# Finding a crystal of a chosen electron affinity among films that contain gallium

The 11 candidates are films that contain gallium, and the aim is an electron affinity of 4.427 eV within 0.030 eV. Calculations use LDA in VASP, one candidate per run. A separate r2SCAN relaxation preceded these calculations. Values of band gap from earlier calculations are given for each candidate in the table below.

| candidate | crystal structure | film | band gap (eV) |
|---|---|---|---|
| AlGa3PN3(010) | Cm | 8.3 Å | 1.19 |
| AlGaSbAs(11-20) | P3m1 | 8.4 Å | 1.02 |
| Al4GaAsP4(11-20) | R3m | 3.9 Å | 2.08 |
| Al4GaSb5(010) | Imm2 | 10.9 Å | 0.55 |
| GaInAs2(11-20) | R3m | 4.2 Å | 1.51 |
| Al2GaIn2As5(11-20) | R3m | 8.3 Å | 1.11 |
| GaAs(110) | zinc blende | 10.0 Å | 0.70 |
| Ga5AsP3N(100) | Imm2 | 7.5 Å | 0.42 |
| Ga2SbAs(11-20) | P3m1 | 8.3 Å | 1.00 |
| MgGa2SiN4(100) | I-42m | 11.4 Å | 0.20 |
| AlGa2Sb2As(11-20) | P3m1 | 8.5 Å | 0.74 |

Previous results for films that contain gallium indicate that a larger band gap mostly comes with a smaller electron affinity. Candidates were chosen with this in mind. A first calculation, for Ga2SbAs(11-20), gives 4.137 eV. Too low. Next comes AlGa2Sb2As(11-20), whose band gap is smaller (0.74 eV). Result: 4.233 eV. The last two results, joined by a straight line, point to a band gap of about 0.21 eV. Nearest among those left is MgGa2SiN4(100) (0.20 eV), which gives 6.010 eV. A straight line through the last two points meets the target at a band gap of about 0.68 eV. GaAs(110) is taken as nearest, at 0.70 eV, and gives 4.415 eV. The target of 4.427 eV is met by this crystal. The search is complete after four runs.